Among 16 crystals that contain sodium, I looked for one with an electronic permittivity of 2.885 to within 0.100, running PBEsol in VASP on one candidate after the other.

The band gap of each candidate is already known from earlier calculations:

\begin{tabular}{lrr}
\hline
candidate & structure & band gap (eV) \\
\hline
RbNa3Li4O4 & Pm & 2.483 \\
K3NaTeSO8 & P3m1 & 2.537 \\
Na3AsS4 & P-43m & 2.724 \\
NaMgF3 & Cmcm & 6.725 \\
BaNa3LuSe4 & P-43m & 2.283 \\
NaNbO3 & R3m & 2.244 \\
NaAgCl2 & Pmmn & 2.058 \\
KNa2AsO4 & I-42m & 3.537 \\
Na2AlGaO4 & C2/m & 3.769 \\
NaH & rock salt & 3.604 \\
NaNbO3 & P4/mbm & 1.653 \\
Na7LiSe4 & P-43m & 2.083 \\
Na2CO3 & C2/m & 3.954 \\
NaZn2TlF6 & Pmm2 & 3.700 \\
Na2AlGaO4 & P-3m1 & 1.348 \\
NaBiF6 & Fm-3m & 2.898 \\
\hline
\end{tabular}

The choice follows a trend seen in earlier results for crystals that contain sodium: those with a larger band gap mostly have a lower electronic permittivity.

1. The search begins with NaNbO3 (R3m), which gives 5.330.
2. That is too high, so the next pick has a larger band gap: Na2CO3, with 3.954 eV. It gives 2.376.
3. Linearly, the last two results point to a band gap near 3.659 eV. The next candidate is NaZn2TlF6, whose band gap of 3.700 eV is nearest, and it gives 2.845.

The value is acceptably close to 2.885, which makes this crystal the answer.